Our question concerns AgBr (rock salt): what pressure brings its density to 6.499 g/cm³, give or take 0.030 g/cm³? To find out, we run SevenNet-l3i5 calculations in SevenNet 0.13.0. For this task, the runs have been set up at 0, 1, 2 and 4 GPa and at no other settings.

Our first run is at 0 GPa, and it comes out at 6.220 g/cm³. Our current result is too low, and we know that pressure raises the density. This tells us which side of the range to search, and the next run, with 1 GPa, gives 6.364 g/cm³.

The linear estimate based on the last two runs is about 1.9 GPa. Since 2 GPa is the nearest setting we have, we run there and find 6.498 g/cm³. The result is within the accepted tolerance, so we can stop.